## Dependence of the transverse strain of BaMgTe2O7 (Ama2) on strain along [100] under uniaxial stress

For BaMgTe2O7 (Ama2), the strain along [100] under uniaxial stress is adjusted until the calculated transverse strain lies within 0.10 % of -0.49 %. All runs use r2SCAN in VASP. Runs can be performed at -3, -1.5, +1.5 and +3 %, and at no other setting.

Starting at -3 %, the result is 1.04 %.

It is known that a crystal that is stretched in one direction usually shrinks across it. With the present value too high, the next run uses -1.5 % and gives 0.51 %.

A straight line through the two most recent runs puts the target at roughly +1.3 %. The next run uses +1.5 %, the closest possible setting, and yields -0.49 %.

The result lies within the tolerance, so the search ends here.